## Finding the biaxial strain in the (001) plane that gives Nb3Si (Pm-3n) a wanted volume per atom

At which biaxial strain in the (001) plane does the volume per atom of Nb3Si (Pm-3n) reach 16.86 Å³, within 0.02 Å³? This is answered with PET-OMat-S calculations in UPET 0.3.1. The calculations are limited to -2.25, -1.5, -0.75 and 0 %, and no other settings are possible.

At -2.25 % the result is 16.48 Å³.

Current value: too low. Because stretching a crystal usually gives it more volume, the search moves toward -0.75 %. Result: 16.75 Å³.

A straight line through the last two runs reaches the target at about -0.14 %. The nearest available setting is 0 %, which gives 16.85 Å³.

The run at 0 % gives 16.85 Å³, close enough to 16.86 Å³. The search is finished after three runs.